Finding a target effective electron mass among crystals of three elements

Among 10 crystals of three elements, which one has an effective electron mass of 0.196 mₑ, within 0.020 mₑ? I find out with r2SCAN calculations in VASP 6.6.1, one crystal at a time. Before starting, I list the band gap of the candidates, which earlier calculations have already provided.

```
candidate              band gap (eV)
In3SbP2 (Imm2)                 0.315
Mg4Te3Se (I-42m)               2.866
HfSiO4 (P-4m2)                 3.172
Pb2SeS (P-4m2)                 0.602
Sc2GeS4 (Cccm)                 1.123
SrSi6N8 (Imm2)                 3.708
Li2CN2 (I4/mmm)                4.072
Mg6Te5Se (Cmmm)                1.061
NaSrAs (half-Heusler)          1.795
Cu3SbS4 (I-43m)                0.547
```

In earlier results for crystals of three elements, the band gap and the effective electron mass mostly rise together: a larger band gap usually means a larger effective electron mass. I let this guide the search.

For Li2CN2, the first candidate, I get an effective electron mass of 0.725 mₑ. This is too high, so I take a crystal with a smaller band gap next: Mg4Te3Se, whose band gap is 2.866 eV. It gives 0.231 mₑ. The result is above the target. I therefore choose NaSrAs, with a smaller band gap of 1.795 eV, and get 0.202 mₑ. That fits 0.196 mₑ within the tolerance, and the search ends after three runs.